For AlCuPtRh (F-43m), we search for the pressure that gives a mean nearest-neighbour distance of 2.615 Å within 0.002 Å. The calculations use SevenNet-0 in SevenNet 0.13.0. Only the settings 0, 3, 6 and 9 GPa are open to calculation.

The search begins at 0 GPa, where the result is 2.629 Å. The current result is too high. It is known that pressure usually brings the atoms closer together. The search accordingly steps to 3 GPa, where the value becomes 2.616 Å. This lies within the tolerance of the target, so the search ends.